This search goes through 11 crystals of space group Imm2 that contain carbon to find one with a density of 8.179 g/cm³ within 0.300 g/cm³. The calculations use PBE in VASP, one crystal at a time.

Each candidate's mean atomic mass, which is known beforehand, is given below.

\begin{tabular}{lr}
\hline
candidate & mean atomic mass (u) \\
\hline
Ge2Pb5C3 & 122 \\
TiMo3CN & 60 \\
Li3GeC2 & 20 \\
Si8GeC & 31 \\
Si3C2 & 22 \\
Hf2TaNbC4 & 85 \\
Li3PbC2 & 42 \\
Si2Ge2SnC & 55 \\
Ta2Nb2VC5 & 66 \\
GePbC14 & 28 \\
Li3SnC2 & 27 \\
\hline
\end{tabular}

Earlier results for crystals of space group Imm2 that contain carbon show that those with a higher mean atomic mass mostly have a higher density. This guides the choice of the next candidate.

1. Starting with Li3GeC2, we obtain a density of 2.111 g/cm³.
2. This is too low, so a crystal with a higher mean atomic mass is next: Hf2TaNbC4, whose mean atomic mass is 85 u. It gives 11.911 g/cm³.
3. From a linear estimate through the last two results, the target lies near a mean atomic mass of 60 u. The closest remaining candidate is TiMo3CN, at 60 u, which gives 8.167 g/cm³.

Since this is within the tolerance of the target, no further crystals need to be examined.